# CrB (Cmcm): the strain along [010] under uniaxial stress that gives a chosen volume per atom

At which strain along [010] under uniaxial stress does the volume per atom of CrB (Cmcm) come to 8.132 Å³? The tolerance is 0.009 Å³. Runs are done with PBEsol in SIESTA 5.4.2. The choice is limited to -2, -1, 0, +1 and +2 %. Runs at other settings are not possible.

The first run is at 0 %. It gives 8.170 Å³.

Stretching a crystal usually gives it more volume. The value so far is too high. So −2 % is tried next. It gives 8.084 Å³.

A straight line through the last two runs reaches the target at about −0.9 %. The nearest available setting is −1 %. It gives 8.127 Å³.

This lies within the tolerance. The search ends.